In search of the right strain along [111] under uniaxial stress: the density of TiN (rock salt)

The aim here is to find the strain along [111] under uniaxial stress at which TiN (rock salt) attains a density of 5.544 g/cm³, to within 0.005 g/cm³. The answer comes from calculations with PBEsol, run in the unnamed plane-wave code. Calculations are available only at the following settings: -2, -1, 0, +1 and +2 %.

A first calculation at 0 % yields 5.532 g/cm³. It is well established that stretching a crystal usually lowers its density. As the current result was too low, the setting -2 % was the sensible next choice, and it returned 5.585 g/cm³. As the target lies between the outcomes at -2 % and 0 %, the following calculation is placed at -1 %, and it returns 5.558 g/cm³. This search finds no suitable setting. The results for the neighbouring settings -1 % and 0 % enclose 5.544 g/cm³, though neither comes within the tolerance. The nearer result belongs to 0 %, at 5.532 g/cm³, and a linear interpolation between the pair meets the target at about -0.5 %.